The task is to find, among 14 crystals that contain aluminium, one whose band gap is 3.563 eV to within 0.100 eV. Each candidate is calculated in turn with optB88-vdW in SIESTA. These calculations start from structures that had already been relaxed with PBE.

We already know the mean atomic mass of all candidates:

```json
[
  {"candidate": "Ti3Al2W3C4", "structure": "P-3m1", "mean atomic mass (u)": 66.4},
  {"candidate": "AlGaInP3", "structure": "P3m1", "mean atomic mass (u)": 50.7},
  {"candidate": "Nb3Al3N8", "structure": "R-3m", "mean atomic mass (u)": 33.7},
  {"candidate": "Al5GaAs6", "structure": "P31m", "mean atomic mass (u)": 54.5},
  {"candidate": "LiAlS2", "structure": "R3m", "mean atomic mass (u)": 24.5},
  {"candidate": "Al5In2BN8", "structure": "P3m1", "mean atomic mass (u)": 30.5},
  {"candidate": "Al5AuW2", "structure": "P4/mmm", "mean atomic mass (u)": 87.4},
  {"candidate": "ScAlO3", "structure": "R32", "mean atomic mass (u)": 24.0},
  {"candidate": "Al2Se3", "structure": "Cc", "mean atomic mass (u)": 58.2},
  {"candidate": "Al2CoRh", "structure": "P4/mmm", "mean atomic mass (u)": 54.0},
  {"candidate": "AlCo2Ag", "structure": "P-6m2", "mean atomic mass (u)": 63.2},
  {"candidate": "Al2RuB6", "structure": "R-3m", "mean atomic mass (u)": 24.4},
  {"candidate": "Al2Ga3P5", "structure": "R3m", "mean atomic mass (u)": 41.8},
  {"candidate": "AlGaBN3", "structure": "P3m1", "mean atomic mass (u)": 24.9}
]
```

Since earlier results for crystals that contain aluminium show the band gap mostly falling as the mean atomic mass rises, we choose candidates with this in mind. Starting with AlCo2Ag, we find a band gap of 0.000 eV. This is too low, so we turn to a crystal with a lower mean atomic mass: Al2RuB6, with 24.4 u. It gives 0.000 eV. Too low. We therefore choose ScAlO3, whose mean atomic mass is lower (24.0 u), and find 4.367 eV. After three runs, the search ends without finding the crystal. The rule we followed and the values already computed point to a mean atomic mass somewhere between 24.0 u and 24.4 u. None of the remaining candidates lies in that window. Of all the results, that of ScAlO3 came closest, at 4.367 eV.